The task is to find the share of Te replaced by Se at which PdTe2 (CdI2 type) has a density of 8.14 g/cm³. A result within 0.02 g/cm³ counts. We use PBEsol in VASP. We can only run the calculation at a fixed set of settings. These are 0, 37.5, 50, 87.5 and 100 %.

Our starting point is 100 %. There the value is 7.62 g/cm³.

We started at the extreme setting. The value was too low. So we can only move in one direction, and 87.5 % comes next. It gives 7.72 g/cm³.

A linear estimate from the last two runs puts the target near 35 %. We take the closest setting we have, 37.5 %. The result is 8.15 g/cm³.

That is within the tolerance, so the search ends.

For reference, the next table repeats each run from the text above, in the sequence in which the runs were carried out.

| share replaced (%) | density (g/cm³) |
|---|---|
| 100 | 7.62 |
| 87.5 | 7.72 |
| 37.5 | 8.15 |